## The density across crystals of two elements and the search for a target value

Among 10 crystals of two elements, we look for a density of 14.41 g/cm³, allowing a tolerance of 0.40 g/cm³. The density is computed with RPBE+D3 in VASP 6.6.1, one candidate at a time. The table below lists the known mean atomic mass of every candidate.

```
candidate            mean atomic mass (u)
BeTe (zinc blende)                     68
KBr (rock salt)                        60
KI (rock salt)                         83
Au2Pb (cubic Laves)                   200
MoSe2 (P6_3/mmc)                       85
CrBr2 (C2/m)                           71
GaAs (zinc blende)                     72
Cu3Au (Cu3Au type)                     97
Mg3Sb2 (P-3m1)                         63
CdO (rock salt)                        64
```

For crystals of two elements, earlier results indicate that the density is mostly higher when the mean atomic mass is higher. The search makes use of this.

A first calculation for Mg3Sb2 yields 3.99 g/cm³. Since the result is too low, the next candidate should have a higher mean atomic mass. We choose Au2Pb, with 200 u, and obtain 14.52 g/cm³. Au2Pb meets the target with 14.52 g/cm³, after two runs.